# Matching a wanted mean nearest-neighbour distance across crystals of three elements

Which of 9 crystals of three elements reaches a mean nearest-neighbour distance of 2.0059 Å, within 0.0100 Å? To answer this, the mean nearest-neighbour distance is computed with B3PW91 in VASP 6.6.1 for one candidate at a time. The table below gives the mean atomic mass of each candidate, which is available before the search begins.

```
candidate         structure  mean atomic mass (u)
YAgO2                  R-3m                  57.2
BaSiO3     cubic perovskite                  42.7
LaSO                   Cmce                  62.3
MgGeBi2               I-42d                 128.7
MgTiN2                 R-3m                  25.0
MgHfN2                 R-3m                  57.7
B2AsN                 P-4m2                  27.6
AlInO2                 I4mm                  43.4
MgZrN2                 R-3m                  35.9
```

Among crystals of three elements, earlier results show that those with a higher mean atomic mass mostly have a larger mean nearest-neighbour distance. This guides the choice of the next candidate.

The first calculation, for B2AsN, yields 1.7771 Å. This is too low, so the next candidate should have a higher mean atomic mass. The choice is YAgO2, whose mean atomic mass is 57.2 u, and it gives 2.1179 Å. A linear estimate based on the last two results points to a mean atomic mass of about 47.5 u, so AlInO2, whose mean atomic mass of 43.4 u is nearest among those left, is calculated next. It gives 1.9831 Å. With the results in hand, the search comes to an end without a crystal that fits. Both the guiding rule and the values so far indicate a mean atomic mass between 43.4 u and 57.2 u for the wanted crystal, but the untried candidates all fall outside that range. The best approach to 2.0059 Å was AlInO2's, at 1.9831 Å.